A series of PET-OMat-S calculations with UPET was used to identify the biaxial strain in the (0001) plane at which the mean nearest-neighbour distance of GeSb2Te2Se2 (R-3m) comes to 2.9388 Å, within 0.0020 Å. Calculations are available only at the following settings: -3, -1.5, 0, +1.5 and +3 %.

We began at 0 %, which yields 2.9171 Å. Because stretching a crystal usually moves its atoms apart, a value that is too low indicates on which side the target lies. The next run was therefore made at +3 % and yielded 2.9374 Å. This lies within the tolerance of the target value, and the search therefore stops here.